We look for the strain along [010] under uniaxial stress that gives TaNb2VO10 (Pm) a band gap of 1.49 eV, within 0.01 eV, using PBEsol+U calculations in SIESTA. The crystal structures were relaxed beforehand with r2SCAN, a different method from the one used for these values. For this exercise, the available settings are limited to -2, -1, 0, +1 and +2 %.

At 0 %, the first run gives 1.57 eV. At this point the result is too high, but one run cannot show the direction. A second run at -1 % yields 1.62 eV. Taking a straight line through the last two points, the target falls at about +1.6 %. Running at the nearest setting, +2 %, gives 1.49 eV. The target of 1.49 eV is now met within the tolerance, and the search is complete.